The task: among 10 crystals that contain nickel, find a crystal with a net spin moment per atom of 1.465 μB, within 0.040 μB. The unnamed code with r2SCAN+rVV10 calculates one candidate after another. A relaxation with PBEsol precedes these calculations and supplies the structures. For each candidate, the density of states near the Fermi level is already known from earlier calculations:

```
candidate	DOS within 0.2 eV of the Fermi level (states/eV per atom)
Ni3Pd4 (R-3m)	0.9
FeNi (P4/mmm)	0.6
MnFe4Ni5 (P2/m)	0.6
Co2Ni2Cu (R-3m)	0.9
GdNi5 (P6/mmm)	0.7
AlCoNi2 (R-3m)	0.8
Co2Ni2PdPt (P3m1)	1.0
FeNi2 (I4/mmm)	0.6
CoNiRu (P2_1/m)	1.0
NiPd (P4/mmm)	1.3
```

To choose among the candidates, the search uses what earlier results show for crystals that contain nickel, namely that a higher density of states near the Fermi level mostly comes with a smaller net spin moment per atom.

The first candidate, FeNi, gives 1.719 μB. This is too high, so the next candidate has a higher density of states near the Fermi level: GdNi5, with 0.7 states/eV per atom. It gives 1.483 μB. This value meets the target of 1.465 μB, so the search has found its crystal.